The question is which of 12 crystals that contain lithium has a bulk modulus of 24.15 GPa, within 4.00 GPa. The bulk modulus is calculated for one candidate at a time with PET-OMat-S in UPET.

For reference, volume per atom is listed below for all candidates, taken from calculations made earlier.

| candidate | structure | volume per atom (Å³) |
|---|---|---|
| Li2GaInO4 | C2/m | 10.346 |
| Li6Sb2Se5S | P1 | 23.002 |
| Li18Si3Sn5 | P3m1 | 17.487 |
| Li2IBr | P4/mmm | 24.279 |
| Li3Co4Ni2Ge3 | Imm2 | 11.095 |
| Li2TiAl | Heusler | 14.878 |
| LiTaO3 | R3c | 10.826 |
| LiCrTe2 | P-3m1 | 23.319 |
| Li2CdAg | F-43m | 17.920 |
| Li2CoRhO4 | C2/m | 8.919 |
| LiNi2Ag3H4 | Amm2 | 10.283 |
| LiCu2 | CdI2 type | 12.183 |

The candidates were chosen with the help of a trend seen in earlier results for crystals that contain lithium: where the volume per atom is larger, the bulk modulus is mostly lower.

For Li2TiAl, the first candidate, a bulk modulus of 52.53 GPa is calculated. Since the value is too high, a larger volume per atom is looked for. Li2CdAg (17.920 Å³) is chosen and gives 40.27 GPa. The linear estimate from the last two results is a volume per atom of about 21.920 Å³. The remaining candidate nearest to that is Li6Sb2Se5S, at 23.002 Å³, and it gave 22.22 GPa. This crystal is therefore the one that was sought, and the search ends after three runs.